## Finding the pressure that gives AlCuF4 (P-43m) a chosen volume per atom

Our task is to find the pressure that brings the volume per atom of AlCuF4 (P-43m) to 12.854 Å³, within 0.050 Å³. Each trial is a calculation with r2SCAN, run in VASP 6.6.1. Not every setting can be computed. The runs are limited to 0, 2, 4 and 6 GPa.

At 6 GPa, the starting point, the value comes out as 12.556 Å³.

Here the result is too low. Since pressure lowers the volume per atom, we can tell where to look rather than guess. The next run uses 4 GPa, and it yields 12.833 Å³.

The result lies within the tolerance, so no further runs are needed.